## Selection of crystals of space group R-3m by bulk modulus

The objective is to find, among 11 crystals of space group R-3m, a crystal whose bulk modulus is 121.0 GPa within 7.0 GPa. Each candidate is calculated separately with PET-MAD-S 1.6 in UPET 0.3.1. The candidates and their volume per atom, as obtained in earlier calculations, are listed in the table below.

\begin{tabular}{lr}
\hline
candidate & volume per atom (Å³) \\
\hline
Si2CN & 8.66 \\
ZrTaB2 & 13.44 \\
NbMo3 & 16.23 \\
Hf2Ta3C5 & 11.61 \\
LiSbSe2 & 23.17 \\
Hf2Nb2CN3 & 11.46 \\
InAgO2 & 14.74 \\
ScZrN2 & 11.71 \\
ZrHf4N5 & 11.74 \\
ZnGeN2 & 9.49 \\
Sc4Te2Se & 24.51 \\
\hline
\end{tabular}

Among crystals of space group R-3m, a larger volume per atom has in earlier results mostly gone with a lower bulk modulus. The choice of candidates is guided accordingly.

Starting with Si2CN, the calculation yields a bulk modulus of 225.1 GPa.

To lower the result, the next crystal has a larger volume per atom: InAgO2, at 14.74 Å³. Its calculation gives 118.2 GPa.

The search is therefore complete, with this crystal as the result after two runs.